This section looks among 14 crystals of two elements for one whose maximum zone-centre phonon frequency without LO shift lies within 20.0 cm⁻¹ of 219.4 cm⁻¹. Each candidate was calculated in turn with PET-OMat-S in UPET. For each candidate, the mean nearest-neighbour distance was already available from earlier calculations. These values are as follows.

```
candidate  structure  mean nearest-neighbour distance (Å)
FeNi6           C2/m                                 2.48
TaN        rock salt                                 2.21
Si5Pb3          Pmm2                                 2.50
Si7C3          I-4m2                                 2.10
AlW3           Pm-3n                                 2.58
SiSn          P6_3mc                                 2.63
Na3As       P6_3/mmc                                 2.97
Nb2Ge      CdI2 type                                 2.67
Cu5Ir3          Cmm2                                 2.58
V3Mn            Cmmm                                 2.46
Mn3Co         P4/mmm                                 2.49
Ca3In          Fm-3m                                 3.49
BP          wurtzite                                 1.97
InNi3         I4/mmm                                 2.61
```

Earlier results show a tendency among crystals of two elements: a larger mean nearest-neighbour distance mostly goes with a lower maximum zone-centre phonon frequency without LO shift. This served as a guide for the choice.

A first calculation for TaN gave 392.2 cm⁻¹. This is too high, so I turned to a crystal with a larger mean nearest-neighbour distance: Si5Pb3, whose mean nearest-neighbour distance is 2.50 Å. It gave 451.0 cm⁻¹. Si5Pb3 did not follow the expected trend, and its result lies further from the target. Factors other than the mean nearest-neighbour distance evidently play a part. As the result was above the target, the next candidate needed a larger mean nearest-neighbour distance. Na3As, with 2.97 Å, gave 200.6 cm⁻¹. With this result inside the tolerance, this crystal is the one sought, found after three runs.